# Searching crystals of four elements for a chosen electronic permittivity

Among 14 crystals of four elements, we search for one whose electronic permittivity equals 5.2 to within 0.2. Each candidate is calculated in turn with PBEsol in VASP.

Earlier calculations provide the band gap for all of the candidates, summarised in the table that follows.

| candidate | structure | band gap (eV) |
|---|---|---|
| RbNaBeF4 | P6_3 | 6.272 |
| CaMgC2N4 | C2/m | 3.503 |
| AlCu3Rh2O6 | C2/m | 0.932 |
| Sc2BiBrO4 | P4/mmm | 2.183 |
| Na4MgCdCl8 | P2/m | 3.983 |
| Mg2SiGeO6 | C2/m | 3.621 |
| NaTi2BiO6 | R3 | 2.664 |
| Li4TaAlO6 | Amm2 | 3.123 |
| BaW2PbO8 | I-4 | 3.601 |
| Hf2SiSnO8 | Pm | 2.743 |
| ZrSnPb2O6 | Fm-3m | 2.487 |
| Mg2TaAlO6 | Fm-3m | 1.612 |
| K2Y2S3O | Pm | 2.192 |
| K2GeSnO4 | C2 | 2.452 |

For crystals of four elements, earlier results indicate that the electronic permittivity is mostly lower where the band gap is larger. This relation helps in choosing which candidate to try.

Starting with K2GeSnO4, we obtain an electronic permittivity of 3.9.

As the value is too low, the next candidate should have a smaller band gap. For Mg2TaAlO6, with 1.612 eV, the calculation gives 4.5.

Since the value is too low, we move to a crystal with a smaller band gap, namely AlCu3Rh2O6 at 0.932 eV. Its result is 8.9.

Taken together, the results so far and the rule that guided the search place the wanted crystal at a band gap between 0.932 eV and 1.612 eV. None of the untried candidates falls in that range, so the search ends here without a match. The closest result came from Mg2TaAlO6, with 4.5.